Sought: the share of Cl replaced by I that gives CsPbCl3 (cubic perovskite) a formation energy of -1.40 eV/atom ± 0.02 eV/atom. Method: PET-OMAD-S. Program: UPET 0.3.1. Calculations are available only at 0, 33.3, 66.7 and 100 %.

At 0 %, the calculation yields -1.54 eV/atom. Run 1 was placed at a boundary setting and returned a value below the target. All remaining candidates lie on one side of it. The next run, at 66.7 %, returned -1.26 eV/atom. A straight line through the last two results puts the target near 33 %. At 33.3 %, the nearest setting available, the value is -1.39 eV/atom. The deviation from the target -1.40 eV/atom is within the tolerance, so the search stops here.